Which of the crystals of space group P-3m1 that contain molybdenum has the wanted longitudinal speed of sound?

Among 14 crystals of space group P-3m1 that contain molybdenum, we want one whose longitudinal speed of sound is 6.67 km/s, within 0.09 km/s. The longitudinal speed of sound comes from MACE-MPA-0 calculations in MACE, one crystal at a time. For each candidate, the mean nearest-neighbour distance is known from earlier work. Here are the values.

| candidate | mean nearest-neighbour distance (Å) |
|---|---|
| NbCrMo2N4 | 2.1463 |
| Ti2MoN3 | 2.1145 |
| TiMo3N4 | 2.1610 |
| VMo3N4 | 2.1457 |
| HfMo2N3 | 2.2179 |
| CrMo3N4 | 2.1303 |
| MoTe2O9 | 1.9135 |
| CrMo2N3 | 2.1164 |
| CoMoP2 | 2.2914 |
| HfMoP2 | 2.5023 |
| HfTaMoC3 | 2.2288 |
| TiNb2MoN4 | 2.1766 |
| ZrMoN2 | 2.2443 |
| ReMo2O9 | 1.8991 |

Which candidate comes next? For crystals of space group P-3m1 that contain molybdenum, earlier results help. A larger mean nearest-neighbour distance there mostly means a lower longitudinal speed of sound.

The search begins with CrMo3N4, which gives 8.84 km/s.

The value is above the target. So the next crystal should have a larger mean nearest-neighbour distance. CoMoP2 has 2.2914 Å, and it gives 7.23 km/s.

This is too high. So we pick a crystal with a larger mean nearest-neighbour distance: HfMoP2, with 2.5023 Å. It gives 6.17 km/s.

We made three runs toward the target of 6.67 km/s. None of them found the wanted crystal. By the search rule and these results, its mean nearest-neighbour distance should be between 2.2914 Å and 2.5023 Å. There is no untried candidate in this range. The closest was HfMoP2, with 6.17 km/s.